My question here is simple: what biaxial strain in the (001) plane brings the mean nearest-neighbour distance of Si2GeSn (Pmm2) to 2.501 Å, give or take 0.003 Å? To find out, I ran r2SCAN calculations in VASP 6.6.1. The settings available to me were limited to 0, +1.5, +3 and +4.5 %.

I began with +3 %, which gives 2.486 Å. So far the value was too low. It is well established that stretching a crystal usually moves its atoms apart, so the next setting to try was +4.5 %, and it gave 2.503 Å. This is within the tolerance, so the search is over. Interpolated between the runs, the point of exactly 2.501 Å comes at about +4.32 %.